Setting the band gap of CsCl (CsCl type) with the pressure: a worked example

Our task concerns CsCl (CsCl type). We look for the pressure at which its band gap is 5.856 eV, within 0.006 eV. The calculations use r2SCAN and run in Quantum ESPRESSO. Keep in mind how the structures were prepared. They were relaxed earlier with PBEsol. Keep in mind that only a few settings are available. They are 0, 0.5, 1, 1.5 and 2 GPa.

Our starting point is 0 GPa. There the calculation gives 5.872 eV. The first run sat at one end of the range of settings, and its result came out too high. That leaves settings on one side only. The next run, at 0.5 GPa, gives 5.843 eV. Between 0 GPa and 0.5 GPa there are no more settings to try. The target of 5.856 eV sits between their two results. Both results fall outside the tolerance. We report 0.5 GPa as the closest, with 5.843 eV. A straight line through both results meets the target near 0.28 GPa.